**Selecting from crystals that contain barium by elastic constant C11**

Which of 10 crystals that contain barium has an elastic constant C11 of 41 GPa, within 3 GPa? We calculated the elastic constant C11 with r2SCAN in GPAW 26.7.0, one candidate at a time. Earlier calculations give the mean nearest-neighbour distance of every candidate. These values are listed below.

| candidate | structure | mean nearest-neighbour distance (Å) |
|---|---|---|
| BaCd2P2 | P-3m1 | 2.7886 |
| BaPt2 | cubic Laves | 3.0021 |
| BaGaGeH | P3m1 | 2.1626 |
| K2BaS2 | P-3m1 | 3.1099 |
| BaSe | rock salt | 3.3295 |
| BaO | rock salt | 2.7855 |
| BaCl2 | fluorite | 3.1847 |
| BaLi2Se2 | I4/mmm | 2.7551 |
| BaS | rock salt | 3.2201 |
| BaHg | CsCl type | 3.6215 |

The choice of candidates followed a trend from earlier results for crystals that contain barium. In these, the elastic constant C11 mostly falls as the mean nearest-neighbour distance rises. The first calculation, for BaCl2, gives 56 GPa. The result exceeds the target. BaS, with its larger mean nearest-neighbour distance of 3.2201 Å, gives 100 GPa. The result for BaS moved away from the target, against the rule of thumb. The mean nearest-neighbour distance is not all that counts. To lower the result, we chose BaHg, whose mean nearest-neighbour distance is larger (3.6215 Å). This gives 43 GPa. Its value matches 41 GPa within the tolerance, so this crystal is the one we looked for.